### Worked example: the biaxial strain in the (110) plane at which AlPt3 (Cu3Au type) reaches a given in-plane stress

Here the biaxial strain in the (110) plane is varied until the in-plane stress of AlPt3 (Cu3Au type) lies within 0.60 GPa of 5.89 GPa. Every run uses MEAM and the program LAMMPS 22 Jul 2025. The calculations can be carried out only at the following settings: -1.6, -0.8, +0.8 and +1.6 %.

Starting at −0.8 %, the result is −2.85 GPa.

Our value is too low at this stage. Since more stretching needs more tensile stress, the next setting to try is +1.6 %, and it gives 5.51 GPa. That result is close enough to the target of 5.89 GPa, and the search ends after two runs.